Calculations with GFN1-xTB in tblite were used to determine at which strain along [11-20] under uniaxial stress the volume per atom of Al3As2P (P3m1) came to 21.41 Å³, within 0.01 Å³. Only the settings -3, -2, -1 and 0 % were available for the runs.

At 0 %, the first run gave 21.50 Å³. The result up to this point had been too high. As stretching a crystal usually gives it more volume, -1 % lay on the side that should correct this, and it gave 21.41 Å³. This met the target within the tolerance, which concluded the search.